## How the biaxial strain in the (100) plane controls the mean nearest-neighbour distance of AuRuGe2 (Pmn2_1)

The task is to find the biaxial strain in the (100) plane at which AuRuGe2 (Pmn2_1) has a mean nearest-neighbour distance of 2.471 Å, to within 0.001 Å, using calculations with PBEsol in GPAW 26.7.0. For this task, the runs have been set up at -2, -1, 0, +1 and +2 % and at no other settings.

At 0 %, where we start, the calculation gives 2.478 Å. Our current result is too high, and we know that stretching a crystal usually moves its atoms apart. This tells us which side of the range to search, and the next run, with -2 %, gives 2.471 Å. This lies within the tolerance of the target, so the search ends here.